For NaBr (rock salt), we look for the pressure at which the mean nearest-neighbour distance comes to 2.88 Å within 0.01 Å. All runs use CHGNet 0.3.0+D3(BJ) and are done in the chgnet package. Runs can be done at 0, 1.5, 3 and 6 GPa, but not at any setting in between or beyond.

The first run, at 3 GPa, gives 2.86 Å. The value we have is too low, and we know that pressure usually brings the atoms closer together. That points us to 1.5 GPa. This run gives 2.88 Å. That is close enough to the target of 2.88 Å, so the search ends after two runs.